The aim is to find the pressure that brings the Fermi velocity of AlRh (CsCl type) to 6.34 ×10⁵ m/s, within a tolerance of 0.01 ×10⁵ m/s. The calculations are carried out with r2SCAN in the unnamed code. Calculations could be carried out only at the following settings: 0, 1.5, 3, 4.5 and 6 GPa.

The first run, at 0 GPa, gave 6.11 ×10⁵ m/s.
Because the first run was made at the extreme setting and its result was too low, the search can proceed in one direction only. The run at 3 GPa followed and gave 6.23 ×10⁵ m/s.
A straight line through the last two runs reaches the target at about 5.7 GPa. The nearest available setting, 6 GPa, gave 6.34 ×10⁵ m/s.
The target is thus met within the tolerance, and the search concludes.